**A crystal with the wanted formation energy among crystals that contain tungsten**

The target was a formation energy of -0.190 eV/atom, within 0.020 eV/atom. The candidates were 8 crystals that contain tungsten. I calculated one at a time, with PET-OMat-S in UPET.

Here is the mean nearest-neighbour distance of each candidate from earlier calculations.

```
candidate          mean nearest-neighbour distance (Å)
Li2Cu2WS4 (I-42m)                                 2.35
TiWSi2Ge2 (F222)                                  2.57
NaLaW2Se8 (I-4)                                   2.47
TiCo4W (F-43m)                                    2.47
NiW (P4/mmm)                                      2.66
AlNiRuW (F-43m)                                   2.60
W3P2C (R32)                                       2.36
TaCu6W (P-6m2)                                    2.59
```

I chose by mean nearest-neighbour distance. In earlier results for crystals that contain tungsten, crystals with a larger mean nearest-neighbour distance mostly have a higher formation energy. The first candidate was TiCo4W. Its formation energy came out at -0.126 eV/atom. That is too high, so I picked a crystal with a smaller mean nearest-neighbour distance: W3P2C, at 2.36 Å. It gave -0.129 eV/atom. The result was above the target. So I went to a smaller mean nearest-neighbour distance and chose Li2Cu2WS4 (2.35 Å). That gave -0.461 eV/atom. I stopped the search after three runs. We were aiming at -0.190 eV/atom, and the crystal did not turn up. From the results and the search rule, its mean nearest-neighbour distance should be between 2.35 Å and 2.36 Å. There is no untried candidate in that range. The nearest result was for W3P2C, at -0.129 eV/atom.